### GaCuSiO4 (Cc): adjusting biaxial strain in the (001) plane to reach a set band gap

The question was at which biaxial strain in the (001) plane the band gap of GaCuSiO4 (Cc) reaches 0.76 eV, within 0.01 eV. We answered it with PBE calculations in the unnamed plane-wave code. Calculations could be set up at -1, -0.5, 0, +0.5 and +1 % and at no other settings.

The first run, at 0 %, gave 0.74 eV. The value fell short of the target. To find the direction, we added a run at +1 % and obtained 0.78 eV. From a linear estimate through the last two runs, the target lay at about +0.50 %. We ran the nearest available setting, +0.5 %, and got 0.76 eV. This was close enough to 0.76 eV, which ended the search after three runs.